The density of ZrTa7C8 (P2/m) as a function of pressure

The question addressed is which pressure brings the density of ZrTa7C8 (P2/m) to 13.590 g/cm³, within 0.010 g/cm³. Answers are obtained from r2SCAN calculations carried out in VASP. Within this study, a crystal can be evaluated at 0, 2.5, 5 and 7.5 GPa only.

Starting at 0 GPa, one obtains 13.297 g/cm³. So far the value is too low. It is known that pressure raises the density. The search therefore moves to 5 GPa, and the result is 13.497 g/cm³. A straight line through the last two results reaches the target at about 7.3 GPa. The nearest available setting, 7.5 GPa, gives 13.594 g/cm³. This agrees with the target of 13.590 g/cm³ within the tolerance, and the search ends after three runs.